## Reaching a wanted mean nearest-neighbour distance in Ta6CN2 (C2/m): a scan of the biaxial strain in the (001) plane

The aim is to find the biaxial strain in the (001) plane at which the mean nearest-neighbour distance of Ta6CN2 (C2/m) reaches 2.1608 Å, within 0.0008 Å. Calculations with PBEsol in Quantum ESPRESSO 7.5 are used to answer this. At settings other than -2.4, -1.2, 0, +1.2 and +2.4 %, no runs could be done.

The search begins at 0 %, and the result there is 2.1588 Å. Up to this point the value was too low. It is known that stretching a crystal usually moves its atoms apart, so the search moved to +1.2 % and obtained 2.1610 Å. This is within the tolerance, so the search ended after two runs. By interpolation between the runs, exactly 2.1608 Å corresponds to about +1.09 %.